# The density of MgSiN2 (R3m) as a function of biaxial strain in the (0001) plane, with a search for a target value

Here I determine, with PBE calculations in VASP 6.6.1, the biaxial strain in the (0001) plane at which MgSiN2 (R3m) has a density of 3.089 g/cm³ within 0.020 g/cm³. I can give results for -3, -1.5, 0, +1.5 and +3 % only, since these are the settings at which runs are possible.

The first run, at 0 %, gives 3.015 g/cm³.

The last result was too low. Since stretching a crystal usually lowers its density, the target lies toward -1.5 %, and that run gave 3.092 g/cm³.

This result is within the tolerance, which ends the search after two runs.